Search over pressure for a chosen minimum direct gap in SrSnO3 (cubic perovskite)

The minimum direct gap of SrSnO3 (cubic perovskite) is to be brought to 3.22 eV (tolerance 0.06 eV) by varying the pressure. Each run uses WC in Elk 10.4.9. Geometries come from an earlier relaxation with r2SCAN. Available settings for the runs: 0, 4, 8 and 16 GPa. No other values can be run.

The first calculation, at 8 GPa, yields 2.70 eV. The value is below the target, and the direction is not yet known. Second run at 4 GPa gives 2.41 eV. The last two runs, joined by a straight line, put the target near 15.2 GPa. At 16 GPa, the nearest setting, the result is 3.23 eV. That meets the target 3.22 eV within tolerance. Search stopped after three runs.